Searching crystals that contain antimony for a target band gap

Task: among 10 crystals that contain antimony, find one whose band gap is 1.2 eV, within 0.1 eV. Candidates are computed one after another. We use PBE0 in PySCF 2.15.1. A separate relaxation with PBE gave the crystal structures. Below, each candidate appears with its known mean atomic mass.

```
candidate    structure  mean atomic mass (u)
YGaSb2            P3m1                100.54
Al2InSb3          P3m1                 89.01
BSb        zinc blende                 66.28
In3SbAsP          P3m1                 95.35
Al4SbAs2P         Amm2                 51.31
GaAlSb2           P3m1                 85.06
AlSb          wurtzite                 74.37
LiSbTeSe          P3m1                 83.82
GaInSb2          P-4m2                107.02
Al3GaSb3P         Amm2                 68.37
```

Earlier results for crystals that contain antimony show a pattern. Those with a higher mean atomic mass mostly have a smaller band gap. This guides the choice.

BSb is calculated first. Its band gap is 1.9 eV. The result lies above the target. So we move to a higher mean atomic mass. LiSbTeSe, with 83.82 u, gives 1.9 eV. The value is too high. We choose YGaSb2, whose mean atomic mass is higher, at 100.54 u. It returns 1.2 eV. This matches the target of 1.2 eV. The crystal sought is found after three runs.